**Finding a crystal with a chosen effective electron mass among crystals that contain lead**

In this example we had 13 crystals that contain lead and wanted to find one with an effective electron mass of 0.396 mₑ, within 0.020 mₑ. We calculated the effective electron mass with LDA in CP2K, one candidate at a time. The band gap of each candidate was already known from earlier calculations. We listed these values in the table below.

```
candidate   structure  band gap (eV)
Ge3PbO8          C2/m            0.8
TiSnPb2O6        Pmm2            2.1
Cs2Pb2IBr5       Cmmm            1.3
Cd4PbTe4Se        R3m            0.5
ZrSnPb2O6         R3m            2.9
MgPbSe2           R3m            1.2
SnPbO3           Amm2            1.1
Zn2GePbP4         I-4            0.6
SiPbC2           P3m1            0.7
Pb2OF2           C2/m            2.6
PbSb2O6         P-31m            1.6
ZnPbTeSe          R3m            0.6
CdPbI4           P3m1            1.7
```

Our choice was guided by earlier results for crystals that contain lead. In those, a larger band gap had mostly come with a larger effective electron mass. We started with Cd4PbTe4Se. Its effective electron mass was 0.172 mₑ. The last value was too low, so we looked for a larger band gap. With 1.6 eV, PbSb2O6 fit, and it gave 0.396 mₑ. That was close enough, and we had found the crystal we were after.